# Screening crystals that contain silicon by density

Target: density of 6.89 g/cm³ ± 0.30 g/cm³ among 11 crystals that contain silicon. Candidates are calculated one by one with PET-MAD-S 1.6 in UPET.

Already available for all candidates is the mean atomic mass:

| candidate | structure | mean atomic mass (u) |
|---|---|---|
| Cd4SiSnO8 | I-4 | 51.7 |
| HfTaSi4 | P2_1/m | 78.6 |
| TiNbSi2Ge2 | C2 | 57.0 |
| NiPt2IrSi4 | Pm | 94.2 |
| Si3CN4 | Pm | 19.0 |
| HfNiIr2Si4 | Pm | 91.7 |
| SiGe2C | P3m1 | 46.3 |
| CuSi2N3 | Cmc2_1 | 27.0 |
| TaNbV2Si4 | Pmmm | 61.0 |
| TiSi | rock salt | 38.0 |
| Nb8Ni2SiSn | P422 | 84.0 |

In earlier results for crystals that contain silicon, mean atomic mass and density mostly rise together: a higher mean atomic mass goes with a higher density. The next candidate is chosen on that basis.

The first candidate is HfNiIr2Si4. Its density comes out as 10.51 g/cm³. Too high, so a crystal with a lower mean atomic mass is next: TiNbSi2Ge2 (mean atomic mass 57.0 u). It gives 6.28 g/cm³. From the last two results on a straight line, the target lies at about 62.0 u in mean atomic mass. The run on TaNbV2Si4 (61.0 u) gives 7.08 g/cm³. This crystal meets the target within the tolerance. The search stops here.